We look for the biaxial strain in the (010) plane that brings the strain normal to the plane of SnO2 (C222_1) to 0.9 %, within 0.2 %, using r2SCAN calculations in the unnamed code. Only the settings -1.5, -0.75, +0.75 and +1.5 % are available for runs.

The search starts at -1.5 %, which gives 1.4 %. +0.75 % is chosen next, because the value is too high and a crystal that is stretched in a plane usually gets thinner across it. It gives -0.8 %. The last two runs give a linear estimate of about -0.99 %. At -0.75 %, the nearest available setting, the result is 0.6 %. Result: no setting qualifies. The neighbours -1.5 % and -0.75 % bracket 0.9 % without reaching the tolerance. -0.75 % is nearer, with 0.6 %. On a straight line between them, 0.9 % is reached at about -1.03 %.